Here are 14 crystals of two elements. We want one whose minimum direct gap comes to 2.224 eV, within 0.200 eV. Candidates are calculated one after another with HSE06 in VASP. The crystal structures were relaxed beforehand with PBEsol. For every candidate, the mean atomic mass is already known:

```
candidate,structure,mean atomic mass (u)
YF3,P-3m1,36.5
Ba3Si2,P4_32_12,93.6
FeSi,P2_13,42.0
WSi2,P6_422,80.0
NiF2,rutile,32.2
ZrO2,Pbcn,41.1
Ag2S,Cmcm,82.6
AlH3,R-3c,7.5
Si3Sn,P-4m2,50.7
CaBr2,Pnnm,66.6
TiO2,P6_3/mmc,26.6
Li3N,P6/mmm,8.7
CuBr,Pa-3,71.7
MgSe,wurtzite,51.6
```

Among crystals of two elements, a higher mean atomic mass usually goes with a smaller minimum direct gap. The search uses this as a guide.

We start with CaBr2. The calculation gives 5.997 eV.

This is above the target. A candidate with a higher mean atomic mass should help, and Ba3Si2 has one, at 93.6 u. Its result is 0.916 eV.

By a linear estimate, the target sits at a mean atomic mass of about 86.6 u. The best match left is Ag2S, whose mean atomic mass is 82.6 u. The calculation gives 2.165 eV.

That makes this crystal the answer. It took three runs to find it.